### Crystals that contain magnesium screened for band gap

I used HSE06@PBE in GPAW 26.7.0 to find which of 14 crystals that contain magnesium reaches a band gap of 3.53 eV. The tolerance was 0.20 eV, and each run covered one candidate. Before these calculations, the structures were relaxed with PBEsol.

The mean atomic mass is already known for each candidate. Here it is:

```
candidate           mean atomic mass (u)
MgZnSeS (Pmm2)                        50
MgZn3Si4N8 (P1)                       28
MgCd5S6 (P3m1)                        65
RbLuMg4Sb4 (P2/m)                     84
MgCd4O5 (I-4)                         55
MgGa2O4 (spinel)                      33
MgZn2O3 (R3)                          34
Mg3ZnSi4N8 (P1)                       23
Ba4Mg2P3Cl3 (C2/m)                    66
MgZnSe2 (R3m)                         62
MgTa2O6 (Pmn2_1)                      54
Mg4CdO5 (Cm)                          29
Mg2Pb3SeS4 (Imm2)                     88
MgTaNbO6 (P4_2nm)                     44
```

The choice was guided by earlier results for crystals that contain magnesium. In those, a higher mean atomic mass mostly came with a smaller band gap.

The search began with MgCd4O5. That gives 1.56 eV. The result is below the target. I moved to a crystal with a lower mean atomic mass, Mg4CdO5 with 29 u. It comes out at 3.39 eV. That matches the target of 3.53 eV. The search ends with this crystal, after two runs.